Finding a wanted elastic constant C44 among crystals of space group R-3

Which of 10 crystals of space group R-3 has an elastic constant C44 of 42.9 GPa, within 3.0 GPa? We calculate the elastic constant C44 one candidate at a time with PET-MAD-S 1.6 in UPET.

The table below lists the volume per atom for every candidate, taken from earlier calculations.

| candidate | volume per atom (Å³) |
|---|---|
| ZnSnO3 | 11.40 |
| Pt2Bi3Sb | 25.10 |
| MgSnO3 | 11.30 |
| TiZnI6 | 33.80 |
| TiZnBr6 | 26.43 |
| ZnGeO3 | 9.86 |
| Li2SbPO6 | 8.73 |
| ZnSiO3 | 8.95 |
| Si | 18.19 |
| LiBiCl6 | 25.36 |

Among crystals of space group R-3, a larger volume per atom has mostly gone with a lower elastic constant C44 in earlier results, which helps us decide what to try.

1. The search begins with MgSnO3, which gives 79.5 GPa.
2. Too high. We move to Si, whose volume per atom is larger at 18.19 Å³, and get 62.3 GPa.
3. A straight line through the last two results puts the target at a volume per atom of about 25.96 Å³. Of the crystals left, TiZnBr6 comes nearest, at 26.43 Å³, and gives 13.9 GPa.
4. That is too low, so the next candidate should have a smaller volume per atom: Pt2Bi3Sb, with 25.10 Å³. It gives 40.9 GPa.

This is close enough, so the search ends with this crystal after four runs.